We looked for a crystal with a volume per atom of 33.2 Å³, give or take 0.8 Å³, among 13 crystals of space group Pm. Candidates were calculated one by one with PET-MAD-S 1.6 in UPET. The mean atomic mass is already known for every candidate and is listed below.

```
candidate    mean atomic mass (u)
ZrHf6TiC2N6                    82
ZnBeCd2Se4                     77
Pt2Te3Se                      142
ZrHf3Si4                       92
Ca4Cl5F3                       33
TaSiC2                         58
AlGa5As3N3                     54
TiWO5                          45
Al4SbAsP2                      46
Sc2Sb2Te5Se                   105
Ag2SeC2SN2                     47
Pb2TeS                        144
Si3GeSn2N8                     36
```

Among crystals of space group Pm, a higher mean atomic mass has mostly gone with a larger volume per atom in earlier results, and the search uses that as a guide.

The search begins with TiWO5, at 12.0 Å³.

That is too low, so next comes a crystal with a higher mean atomic mass: Pt2Te3Se, at 142 u. It gives 25.5 Å³.

The result is below the target, so the next candidate should have a higher mean atomic mass. Pb2TeS, with 144 u, comes out at 33.1 Å³.

That matches the target of 33.2 Å³, so the search ends here.